The question here is which of 10 crystals of four elements has a minimum direct gap of 1.94 eV, within 0.20 eV. We calculate the minimum direct gap for one candidate at a time with HSE06@PBE in GPAW 26.7.0. We relaxed the structures with PBE first and then ran the calculations on them.

We already have the mean atomic mass for each candidate, so we list it here:

```
candidate,mean atomic mass (u)
HfCd2SiN4 (Pc),60.93
Si2SnCO8 (C2),26.24
Zn4TeSe2S (I-4),72.39
Li16Sb2N8O (R-3),17.87
NaAlSiO4 (P6_3),20.29
ZnCdPb4O6 (Cm),91.88
In4TeSe2S (Cm),97.11
LiCdPO4 (I-4),30.62
Ba2NaLiP2 (P-62m),61.09
Cs3BiSbBr9 (P3m1),103.47
```

Earlier results for crystals of four elements show that those with a higher mean atomic mass mostly have a smaller minimum direct gap. We use that to pick the next candidate. The first candidate is LiCdPO4, and its minimum direct gap comes out as 5.46 eV. That is too high. The next candidate, In4TeSe2S, has a higher mean atomic mass (97.11 u) and gives 0.67 eV. Drawing a straight line through the last two points, the target should be near a mean atomic mass of 79.48 u. We take Zn4TeSe2S (72.39 u), the nearest one left, and get 2.07 eV. This crystal meets the target of 1.94 eV within the tolerance, and the search ends.